Runs with rVV10 in the unnamed code are used to find a crystal with a maximum zone-centre phonon frequency without LO shift of 186.0 cm⁻¹, within 10.0 cm⁻¹. There are 15 crystals of space group P-3m1 to choose from, and they are calculated one at a time. The mean atomic mass is known for all candidates. The table lists it.

| candidate | mean atomic mass (u) |
|---|---|
| CdGe2Cl6 | 52.3 |
| Ca2Al2Se5 | 58.8 |
| PtSn3Se8 | 98.6 |
| PtSnTe4 | 137.4 |
| PtSnSe4 | 104.9 |
| Zr3Se2S4 | 62.2 |
| Ga2Ge2O5 | 40.5 |
| Ga2Ge2Te5 | 102.5 |
| InBN2 | 38.4 |
| PtSnS4 | 73.7 |
| CrS2 | 38.7 |
| Ga2GeBi2Te7 | 126.9 |
| Y2Ge2Te5 | 106.8 |
| V2Ge2Te5 | 98.3 |
| Ga2CuS4 | 47.3 |

For crystals of space group P-3m1, earlier results link mean atomic mass and maximum zone-centre phonon frequency without LO shift. A higher value of one mostly comes with a lower value of the other. The choice of candidates follows this.

Ga2CuS4 is calculated first. It gives 408.2 cm⁻¹.

The target is lower than this. A higher mean atomic mass is needed. PtSnS4, with 73.7 u, yields 331.0 cm⁻¹.

The last two results define a straight line. It reaches the target at a mean atomic mass of about 123.3 u. Ga2GeBi2Te7 is nearest among those left, at 126.9 u, and it gives 155.4 cm⁻¹.

A straight line through the last two results puts the target at a mean atomic mass of about 117.6 u. Among the remaining candidates, Y2Ge2Te5 comes nearest, at 106.8 u. It gives 181.3 cm⁻¹.

The result matches the target of 186.0 cm⁻¹ within the tolerance. The search ends with this crystal.